### Determination of the pressure that sets the shortest interatomic distance of Ni (Pm-3m)

This search looks for the pressure that gives Ni (Pm-3m) a shortest interatomic distance of 2.300 Å, allowing 0.002 Å. All runs are done in the unnamed plane-wave code with PBEsol. The settings at which a run can be performed are -2, -1, 0, 0.3, 0.7, 1.5, 3, 5 and 10 GPa, and no intermediate values are available.

A first calculation at 0 GPa gives 2.289 Å. The current value is too low. Since pressure usually brings the atoms closer together, the next run moves to -1 GPa, which gives 2.294 Å. A straight line through the last two runs reaches the target at about -2.20 GPa. The nearest available setting is -2 GPa, which gives 2.299 Å. The result matches 2.300 Å within the tolerance. The search ends here.